# Screening crystals that contain hafnium for a target density

The search covers 15 crystals that contain hafnium for a density of 8.5 g/cm³, within 0.1 g/cm³. Each candidate is run separately with PBE+D3(BJ) in GPAW.

The table gives the known mean atomic mass for every candidate.

| candidate | mean atomic mass (u) |
|---|---|
| Zr2Hf2SnS10 (P-3m1) | 65.2 |
| Hf5Se8S2 (P-3m1) | 105.9 |
| Hf4TeSe6S (P3m1) | 112.3 |
| ZrHf2Se2S4 (C2/m) | 81.6 |
| HfAsI (P3m1) | 126.8 |
| Hf2SeS3 (P3m1) | 88.7 |
| Hf4Se7S (Cm) | 108.2 |
| HfTe2 (C2/m) | 144.6 |
| HfWSe4 (P-6m2) | 113.0 |
| HfNbSn2Te8 (Cm) | 127.5 |
| HfS2 (I-42d) | 80.9 |
| ZrHfSe4 (P2_1/m) | 97.6 |
| HfWTeS3 (P-6m2) | 97.7 |
| Hf3TeSe5 (P3m1) | 117.5 |
| ZrHfCl8 (P-1) | 55.3 |

Among crystals that contain hafnium, those whose mean atomic mass is higher have mostly shown a higher density in earlier results. The search uses this as a guide.

First up is Hf4Se7S, at 7.5 g/cm³.

The result is too low. Next comes HfNbSn2Te8, whose mean atomic mass is higher (127.5 u). It gives 7.2 g/cm³.

HfNbSn2Te8 breaks the rule of thumb and moves away from the target. Since mean atomic mass is not all that counts, the search goes on. To go up, the next choice is HfTe2, whose mean atomic mass of 144.6 u is higher. It gives 8.4 g/cm³.

This crystal is the one the search was looking for.